## The film height of GeBi2Te2Se2 (single layer) as a function of strain along the line at right angles to a shortest lattice vector under uniaxial stress

The question addressed is which strain along the line at right angles to a shortest lattice vector under uniaxial stress brings the film height of GeBi2Te2Se2 (single layer) to 10.48 Å, within 0.01 Å. Answers are obtained from PET-OMAD-S calculations carried out in UPET 0.3.1. Within this study, a crystal can be evaluated at -2, -1, 0, +1 and +2 % only.

The search begins at 0 %, where the result is 10.58 Å. The value is too high. Since one run alone does not indicate the direction, a further calculation is performed at +1 %. It yields 10.53 Å. A linear estimate from the two latest runs gives approximately +2.0 %. The nearest available setting is +2 %, where the result is 10.47 Å. The target of 10.48 Å is thereby met within the tolerance, and the search stops here.

The complete set of runs, arranged in the order in which they were made, is given in the table below.

```json
[
  {"strain (%)": 0, "height (Å)": 10.58},
  {"strain (%)": 1, "height (Å)": 10.53},
  {"strain (%)": 2, "height (Å)": 10.47}
]
```